At which biaxial strain in the (001) plane does the strain normal to the plane of La2Ga5In5Ni (I-4m2) reach -1.21 %, within 0.10 %? This is answered with PBE calculations in the unnamed code. Calculations can be carried out only at the following settings: -1.6, -0.8, +0.8 and +1.6 %.

A first run at -0.8 % yields 0.59 %.

At this stage the value is too high. Given that a crystal that is stretched in a plane usually gets thinner across it, +0.8 % is the setting to try next, and it gives -0.61 %.

Drawing a straight line through the last two results points to about +1.60 %. At +1.6 %, the nearest setting available, the result is -1.27 %.

This meets the target of -1.21 % within the tolerance, and no further runs are needed after three runs.